Search over share of Sc replaced by Al for a wanted bulk modulus of ScN (rock salt)

Sought: the share of Sc replaced by Al at which ScN (rock salt) has a bulk modulus of 264.43 GPa, within 2.00 GPa. Calculations with PBEsol in VASP 6.6.1. The available settings are limited to 0, 25, 50, 75 and 100 %.

At 75 %: 241.76 GPa.

The result is too low, but a single run does not give the direction. At 100 %: 263.59 GPa.

The search is complete after two runs, as this result lies within tolerance.